The biaxial strain in the (0001) plane is sought at which the volume per atom of WTeSe (P-6m2) comes to 24.580 Å³, to within 0.070 Å³. Runs use rev-vdW-DF2 with CP2K 2026.2. The entries for this crystal cover 0, +1, +2 and +3 % and no other settings.

At +2 %, the starting point, the result is 24.362 Å³. The value so far is too low. Since stretching a crystal usually gives it more volume, the next run uses +3 %, which gives 24.718 Å³. Settings +2 % and +3 % are adjacent and their results enclose the target of 24.580 Å³. Neither lies within the tolerance, so the search ends without a match. The nearest result is 24.718 Å³, from +3 %. Interpolating linearly gives about +2.6 %.